The question is which share of Ta replaced by Nb gives TaGe2 (P6_222) a lattice parameter a of 4.970 Å, within a tolerance of 0.001 Å. Each step is a calculation with PET-MAD-S 1.6, carried out in UPET 0.3.1. Runs are available at 0, 33.3, 66.7 and 100 % and at no other settings.

The search begins at 33.3 %, where the result is 4.962 Å. This result is below the target, and one run alone cannot show which way the setting should move, so the next run is made at 0 %, giving 4.956 Å.

A straight line through the last two runs reaches the target at about 78 %. The nearest available setting is 66.7 %, which gives 4.970 Å. This is within the tolerance of the target value, so no further runs are needed.